Selecting from crystals of space group P4/mmm that contain oxygen a crystal with a wanted mean nearest-neighbour distance

Which of these 11 crystals of space group P4/mmm that contain oxygen reaches a mean nearest-neighbour distance of 2.24 Å, within 0.01 Å? Candidates are calculated singly with PBE in VASP. The mean atomic mass of each candidate is already known:

| candidate | mean atomic mass (u) |
|---|---|
| Sr2LaBiO6 | 61.9 |
| HfSnPb2O6 | 80.8 |
| Ba2TiNbO6 | 51.1 |
| ZrTiSn2O6 | 47.3 |
| Sr2NbAsO6 | 43.9 |
| BaCaNb2O6 | 45.9 |
| CaHf2PbO6 | 70.0 |
| Ca2SnPbO6 | 50.2 |
| AlBBi2O6 | 55.2 |
| HfNb2Pb3O9 | 75.3 |
| Ca2TiMoO6 | 32.0 |

Guide: in earlier results for crystals of space group P4/mmm that contain oxygen, the mean nearest-neighbour distance is mostly larger where the mean atomic mass is higher. Calculating HfNb2Pb3O9 first yields a mean nearest-neighbour distance of 2.21 Å. The result is below the target, so we move to a higher mean atomic mass and take HfSnPb2O6, at 80.8 u. Result: 2.23 Å. Its value matches 2.24 Å within the tolerance, so this is the crystal looked for.